### Finding the biaxial strain in the (111) plane that gives MgO (rock salt) the wanted mean nearest-neighbour distance

The goal is a mean nearest-neighbour distance of 2.0722 Å for MgO (rock salt), within 0.0030 Å. We vary the biaxial strain in the (111) plane and calculate each setting with LDA in Quantum ESPRESSO 7.5. Only -1.5, 0, +1.5 and +3 % are available as settings for the runs.

We begin with 0 %, which gives 2.0818 Å. The current value is too high. Physics tells us that stretching a crystal usually moves its atoms apart. On that basis we pick −1.5 % next and get 2.0650 Å. The search ends without a match. The neighbouring settings −1.5 % and 0 % bracket 2.0722 Å, yet both results miss the tolerance. −1.5 % comes closest at 2.0650 Å, and linear interpolation between the two puts the target at about −0.9 %.